Tuning the change in volume per atom of HgPbS2 (R3m) by pressure

We searched for the pressure that brings the change in volume per atom of HgPbS2 (R3m) to -4.154 % within 0.300 %, calculating each setting with PBE+D3(BJ) in ABINIT. The available runs are restricted to 1.5, 3, 4.5 and 6 GPa, and intermediate settings were not computed.

The first run, at 6 GPa, gives -7.579 %.

With the first run at an extreme setting giving too low a value, there was only one way to go, and 4.5 GPa was run next, giving -5.976 %.

A straight line through the last two runs reaches the target at about 2.8 GPa. The nearest available setting is 3 GPa, which gives -4.194 %.

This lies within the tolerance around the target of -4.154 %, so the search ends after three runs.

For reference, the runs just described are summarised below in the order in which they were performed.

```
pressure (GPa)	change in volume (%)
6	-7.579
4.5	-5.976
3	-4.194
```